Task: find the share of Y replaced by Lu at which YB2 (P6/mmm) has a lattice parameter c of 3.64 Å ± 0.01 Å, using PBEsol in ABINIT. Runs can be done only at 0, 33.3, 66.7 and 100 %.

At 66.7 %, the first result is 3.71 Å.
That is too high, and one run does not show which way to go, so a second run follows at 100 %: 3.64 Å.
The result is close enough to 3.64 Å, and the search ends here.